# Controlling the minimum optical phonon frequency of WTeSe (single layer) by biaxial strain in its plane

At what biaxial strain in its plane does the minimum optical phonon frequency of WTeSe (single layer) reach 123 cm⁻¹ within 1 cm⁻¹? Runs with MACE-MPA-0 in MACE settle this. Calculations are available only at 0, +1.5, +3 and +4.5 %, so the answer must be chosen from these settings.

The search begins at +1.5 % with a value of 131 cm⁻¹.

This is too high, and one run does not show which way to go, so a second run follows at +3 %. It gives 128 cm⁻¹.

A linear estimate places the target at about +5.5 %. At +4.5 %, the nearest available setting, the result is 123 cm⁻¹.

With this result inside the tolerance, the search stops.

A complete list of the runs, in the order they were made, appears in the table below.

```
strain (%)  min. optical phonon at Γ (cm⁻¹)
1.5                                     131
3                                       128
4.5                                     123
```